Among 15 crystals that contain gallium, one with a band gap of 2.77 eV (tolerance 0.06 eV) is sought. Each candidate is calculated separately, PBEsol in VASP 6.6.1. Before the calculations, each structure was relaxed using PBE.

The mean atomic mass is already known for every candidate:

| candidate | structure | mean atomic mass (u) |
|---|---|---|
| Ga2Tl2SeS3 | Pm | 90 |
| Ga3InAsPN2 | Cm | 57 |
| GaInSbAs | P3m1 | 95 |
| GaAuS3 | C2/c | 73 |
| AlGaInP3 | Cm | 51 |
| GaIn3Te4 | I422 | 116 |
| Al2GaN3 | P3m1 | 28 |
| Ga2SbAs | Pmm2 | 84 |
| NbGaGeC | P3m1 | 62 |
| GaIn2BSb4 | Pm | 100 |
| AlGa2As3 | Cc | 65 |
| Ga2BiAs | P3m1 | 106 |
| GaInO3 | R3c | 47 |
| Ga2S3 | Cc | 47 |
| ScGa2InN4 | R3m | 44 |

Earlier results for crystals that contain gallium show that those with a higher mean atomic mass mostly have a smaller band gap. This guides the choice of the next candidate.

1. Starting with GaAuS3: 0.34 eV.
2. Below target. Next is Al2GaN3, with a lower mean atomic mass of 28 u: 2.78 eV.

This crystal is the one that was looked for, and the search ends.